We seek the thickness of a film with (110) faces that brings the ionisation energy of BN (zinc blende) to 6.834 eV. The tolerance is 0.020 eV. Calculations use r2SCAN+rVV10 in VASP. The crystal structures were relaxed with r2SCAN beforehand. Calculations are available only at 3.8, 7.6, 11.5 and 15.3 Å.

We start at 15.3 Å. This gives 6.946 eV.

The search began at an end of the available settings. That result exceeds the target. The next candidate is 11.5 Å, on the only side left. It yields 6.930 eV.

The last step went the right way but not far enough. The next run, at 7.6 Å, gives 6.844 eV.

The target is reached within the tolerance. In total, three runs were made.

All runs described above are listed below in order.

| thickness (Å) | ionisation energy (eV) |
|---|---|
| 15.3 | 6.946 |
| 11.5 | 6.930 |
| 7.6 | 6.844 |